Target: an entropy at 298 K of 52.10 J/(K·mol of atoms), within 1.00 J/(K·mol of atoms). Candidates: 11 crystals that contain indium. Method: PET-OMAD-S in UPET 0.3.1, one candidate at a time. The table lists the mean atomic mass of each candidate. These values are already known.

| candidate | structure | mean atomic mass (u) |
|---|---|---|
| InNi3N | Pm-3m | 61 |
| Cs2InAgCl6 | Fm-3m | 70 |
| InCu3Rh2O6 | C2/m | 51 |
| GaInN2 | I-42d | 53 |
| AlIn2P3 | I-4m2 | 58 |
| InAu2 | I4/mmm | 170 |
| In2O3 | R-3c | 56 |
| In2CuAgTe4 | I-4 | 114 |
| ZnGaInSe4 | I-4 | 81 |
| GaIn3As4 | P-43m | 89 |
| Na3Sc2InS6 | C2/m | 39 |

Among crystals that contain indium, a higher mean atomic mass mostly goes with a higher entropy at 298 K. Earlier results show this, and the search uses it.

1. First we calculate Na3Sc2InS6. The entropy at 298 K is 30.02 J/(K·mol of atoms).
2. Too low. We pick a candidate with a higher mean atomic mass, In2CuAgTe4 (114 u). The result is 45.82 J/(K·mol of atoms).
3. The result is below the target. Next is InAu2, whose mean atomic mass is higher, at 170 u. It gives 51.86 J/(K·mol of atoms).

The search is complete. This is the crystal it was looking for.